Search for the strain along [001] under uniaxial stress that gives Mn3W3B4 (Amm2) a target density

At which strain along [001] under uniaxial stress does Mn3W3B4 (Amm2) have a density of 12.570 g/cm³? A deviation of up to 0.009 g/cm³ is accepted. The search uses PBEsol calculations run in GPAW 26.7.0. No runs can be made at settings other than 0, +1, +2 and +3 %.

A first run at 0 % gives 12.632 g/cm³. Status: the value is too high. Known relation: stretching a crystal usually lowers its density. Next setting: +1 %. Result: 12.570 g/cm³. The condition is fulfilled. No further runs are needed.